Sequential SevenNet-0+D3(BJ) calculations in SevenNet 0.13.0 are used to identify, among 11 crystals of space group C2/m, a crystal with a formation energy of −2.4958 eV/atom within 0.1000 eV/atom.

For guidance, the already known mean atomic mass of the candidates is tabulated below.

| candidate | mean atomic mass (u) |
|---|---|
| GaTe | 99 |
| MgCdCl4 | 46 |
| NbGaO4 | 38 |
| Mo2Se3S | 77 |
| HfO2 | 70 |
| HfSiSn2O8 | 48 |
| IrBr3 | 108 |
| Sb2Te3 | 125 |
| ScAlIn2O6 | 40 |
| ZrTiO4 | 34 |
| CaCdCl4 | 49 |

Among crystals of space group C2/m, previous calculations indicate that those with a higher mean atomic mass mostly have a higher formation energy, which is used to select the next candidate. The first calculation, for IrBr3, yields −0.5173 eV/atom. This is above the target, so the next candidate has a lower mean atomic mass: CaCdCl4, with a mean atomic mass of 49 u. It gives −1.9270 eV/atom. Since the result is too high, the next candidate has a lower mean atomic mass. ZrTiO4, with 34 u, gives −3.2169 eV/atom. Assuming a straight line through the last two results, the target lies at a mean atomic mass of about 42 u. ScAlIn2O6 (40 u) is closest and yields −2.4304 eV/atom. The target of −2.4958 eV/atom is met by ScAlIn2O6, with −2.4304 eV/atom, after four runs in total.